### Setting the maximum zone-centre phonon frequency without LO shift of WMo (Cmmm) through control of biaxial strain in the (010) plane

This section determines the biaxial strain in the (010) plane at which the maximum zone-centre phonon frequency without LO shift of WMo (Cmmm) reaches 234 cm⁻¹, within 1 cm⁻¹. The answer is obtained from PET-OMat-S calculations in UPET. The available runs are restricted to the settings -2, -1, 0, +1 and +2 %.

At +2 %, the first run yields 228 cm⁻¹.

Because the initial run was made at the extreme setting and its value was too low, the search could continue in one direction only. At +1 % the value is 234 cm⁻¹.

This lies within the tolerance, and the search is complete after two runs.